Using PBE0@PBE in GPAW 26.7.0, I search for the biaxial strain in the (0001) plane that gives AlGaIn2O6 (P-6m2) a band gap of 3.921 eV, with a tolerance of 0.007 eV. The crystal structures used here had been relaxed beforehand with PBE. Runs are possible at -0.5, 0, +0.5 and +1 %, and at no settings outside this list.

The first run, at 0 %, gives 3.878 eV. Since the result is too low and one point does not show the direction, I add a run at +1 %. It yields 3.787 eV. A straight line through the last two runs reaches the target at about -0.47 %. The nearest available setting is -0.5 %, which gives 3.925 eV. That is within the tolerance, so the search stops here.